### Tuning the volume per atom of Ca2VN3 (C2/c) by adjusting the pressure

Which pressure gives Ca2VN3 (C2/c) a volume per atom of 13.840 Å³, within 0.040 Å³? To find out, we ran MACE-MPA-0 calculations in MACE 0.3.16 at several settings. The calculations are restricted to the following settings: 0, 2, 4 and 6 GPa.

The first run, at 0 GPa, gives 14.185 Å³. Because pressure lowers the volume per atom, a result that is too high tells us which side of the range to try next. We therefore choose 4 GPa and obtain 13.580 Å³. A straight line through the last two runs reaches the target at about 2.3 GPa. The nearest available setting is 2 GPa, which gives 13.856 Å³. That meets the target: at 2 GPa, the value is 13.856 Å³.